This page records a search for the biaxial strain in its plane that brings the electron affinity of NaNbCl6 (single layer) to 5.32 eV (tolerance 0.01 eV), using r2SCAN+D3(BJ)-ATM as implemented in the unnamed plane-wave code. The setting may take the values -3, -1.5, 0, +1.5 and +3 % and no others.

Starting at 0 %, the calculation returns 5.38 eV. A second run at -1.5 % is needed to find the direction, since the value so far is too high. It returns 5.35 eV. The last two runs, joined by a straight line, point to approximately -3.0 %. At -3 %, the closest available setting, the value is 5.32 eV. With 5.32 eV at -3 %, the target of 5.32 eV is met after three runs.